The question is which of 10 crystals of space group Cm that contain phosphorus reaches a bulk modulus of 167 GPa to within 2 GPa. Candidates are calculated one after another with PET-MAD-S 1.6 in UPET. Values of formation energy from earlier calculations are given for all candidates in the table below.

| candidate | formation energy (eV/atom) |
|---|---|
| Al5SbAs3P | -0.541 |
| Ga5SbAs3P | -0.395 |
| In5SbAs3P | -0.335 |
| AlInBP3 | -0.323 |
| Ta2Nb4AsP5 | -1.025 |
| In8SbAsP6 | -0.337 |
| Al2InAsP2 | -0.580 |
| Al2Ga2P3N | -0.632 |
| Ga4InP5 | -0.479 |
| AlGa4SbP4 | -0.469 |

Earlier work on crystals of space group Cm that contain phosphorus shows that a higher formation energy is mostly found together with a lower bulk modulus, and this is used to direct the search. The first candidate is Ga4InP5, and its bulk modulus comes out at 75 GPa. Below target. Next: Ta2Nb4AsP5, lower formation energy (-1.025 eV/atom). Result: 167 GPa. The result matches the target of 167 GPa, so this crystal is the one looked for, found after two runs.